For Na4SeS (P4/mmm), the minimum direct gap is to be brought to 2.93 eV, within 0.01 eV, by choice of biaxial strain in the (001) plane. Each run is a calculation with r2SCAN+D3(BJ) in GPAW. Only the following settings are available for calculation: -2, -1, 0, +1 and +2 %.

The search begins at 0 %, where the value is 2.89 eV. The value lies below the target. With only one run, the direction is unknown, so −1 % is tried next. It yields 2.91 eV. Fitting a straight line to the last two runs gives roughly −2.0 %. The closest setting is −2 %, where the value is 2.93 eV. The deviation from the target 2.93 eV is within the tolerance. The search ends here.